### Candidates from crystals of three elements for a required density

Which of 12 crystals of three elements has a density of 7.75 g/cm³, within 0.30 g/cm³? The density is calculated with PBE in the unnamed code, one candidate at a time. Known mean atomic mass for all candidates:

```
candidate         structure  mean atomic mass (u)
Cu5Au8Ru7                P1                 130.0
Al3BN2               Cmc2_1                  20.0
LaAl3N2                P3m1                  41.3
Mn2AlCu3              P-6m2                  54.6
Pd3Bi2Br             P4/mmm                 136.2
ZnBH6                 Fm-3m                  10.3
Mg3CdS4               P-4m2                  39.2
SrTiO3     cubic perovskite                  36.7
HfSn3S8                R-3m                  65.9
Zr2Pd2Te3             P-3m1                 111.2
ScGa5S                 Cmmm                  60.8
BeCdS4                 I222                  41.6
```

Guide for the search: among crystals of three elements, the mean atomic mass and the density have mostly risen together in earlier results, a higher mean atomic mass going with a higher density.

Started with Mn2AlCu3. Its density comes out at 4.18 g/cm³. The value is too low, so the next pick has a higher mean atomic mass. Zr2Pd2Te3, with 111.2 u, gives 7.83 g/cm³. This crystal meets the target of 7.75 g/cm³. Search ended after two runs.